One of 12 crystals of space group C2 is to be found whose effective hole mass is 3.185 mₑ, to within 0.080 mₑ. r2SCAN calculations in GPAW treat one candidate at a time.

Known minimum direct gaps of the candidates, from earlier calculations:

```
candidate     minimum direct gap (eV)
Al3GaOs2                          1.1
GeC3O8                            5.1
LuScSi2O7                         5.4
Ge3SnO7                           2.5
Al2B3Sb5                          1.6
TiSn3Se2S6                        0.5
Si8Ge7C                           0.7
Ga3In5Te8                         0.7
Si11Ge                            0.9
SiGeSn2Se4S4                      2.3
K2Hg3Ge2S8                        2.4
Ta2Pb3O8                          3.6
```

The choice uses a trend from earlier results for crystals of space group C2: where the minimum direct gap is larger, the effective hole mass is mostly larger.

First candidate: Si11Ge, with 0.211 mₑ. Too low, so next a crystal with a larger minimum direct gap: LuScSi2O7, at 5.4 eV. It gives 3.129 mₑ. That is the crystal we were looking for, found after two runs.